## Matching the volume per atom of AlIn3N4 (C2/m) to a target by changing the strain along [010] under uniaxial stress

We search for the strain along [010] under uniaxial stress that brings the volume per atom of AlIn3N4 (C2/m) to 11.896 Å³ ± 0.010 Å³. All runs use PBE in VASP 6.6.1. Calculations can be done at -1, 0, +1 and +2 % only.

First run: 0 %, giving 11.929 Å³.

The value so far is too high. Since stretching a crystal usually gives it more volume, the next setting is -1 %. It gives 11.865 Å³. Between -1 % and 0 % there is no further setting to try. Their results enclose 11.896 Å³, yet neither is within the tolerance. The closer one is -1 %, at 11.865 Å³. A linear estimate places the target near -0.5 %.